Finding the share of Ga replaced by In that gives AlGa4AsP4 (Cm) a chosen lattice parameter b

For AlGa4AsP4 (Cm), the task is to find the share of Ga replaced by In at which the lattice parameter b equals 4.03 Å to within 0.01 Å. The runs below are LDA calculations done in CP2K. Calculations are available at 0, 25, 50, 75 and 100 % and at no other settings.

We start at 0 %. This gives 3.85 Å.

The first run was made at an extreme setting, and the result was below the target. This leaves settings on one side only. We therefore try 25 % next and obtain 3.91 Å.

A linear estimate from the last two runs puts the target near 75 %. The nearest setting we can use is 75 %. It gives 4.03 Å.

That is close enough to 4.03 Å, and no further runs are needed.